The task is to find the strain along [001] under uniaxial stress at which Ti2Ta2NbVC6 (Amm2) has a density of 8.861 g/cm³. A deviation of 0.007 g/cm³ is allowed. Each run is a calculation with CHGNet 0.3.0, done in the chgnet package. Only the following settings can be computed: -4.5, -3, -1.5 and 0 %.

First, a run at 0 %. This gives 8.726 g/cm³.

The value so far is too low. We know that stretching a crystal usually lowers its density. So the next setting is −3 %, on the side this points to. It gives 8.810 g/cm³.

A linear estimate from the last two runs gives about −4.8 %. The nearest available setting is −4.5 %. There we get 8.866 g/cm³.

That is within the tolerance, and no further run is needed.